### Which of the crystals that contain tellurium has the wanted mean nearest-neighbour distance

Which of 16 crystals that contain tellurium has a mean nearest-neighbour distance of 3.063 Å, within 0.030 Å? The mean nearest-neighbour distance is calculated with PBEsol in the unnamed code, one candidate at a time.

Each candidate's mean atomic mass is already available, as the table shows.

| candidate | structure | mean atomic mass (u) |
|---|---|---|
| Hg4Te2SeS | P3m1 | 146.07 |
| MgCd5Te3Se3 | P3m1 | 100.51 |
| MgZn5Te5S | P3m1 | 85.11 |
| WTeO6 | Fm-3m | 50.93 |
| Ga2HgTe4 | I-42m | 121.49 |
| ScAl6Te2C2 | Pm | 44.19 |
| Ga2Ag2TeSe3 | C2 | 89.96 |
| Zn5Te2Se2S | R3m | 77.21 |
| GaInTe2 | I222 | 109.94 |
| Ga2TeSeS | Cc | 75.62 |
| TeSe | Cmcm | 103.29 |
| ZnBe2CdTe3Se | Cm | 82.20 |
| HfGeTe | P4/nmm | 126.24 |
| Pb4Te2SeS | P2/m | 149.38 |
| MgCd2HgTe4 | I-4 | 120.01 |
| ZnCd3Te2Se2 | P3m1 | 101.97 |

Earlier results for crystals that contain tellurium show that those with a higher mean atomic mass mostly have a larger mean nearest-neighbour distance. This guides the choice. For the first candidate, Hg4Te2SeS, the calculation gives 2.670 Å. Too low. A higher mean atomic mass should help, so the next candidate is Pb4Te2SeS, with a mean atomic mass of 149.38 u. It gives 3.055 Å. Since this result lies within the tolerance, this crystal is the one sought.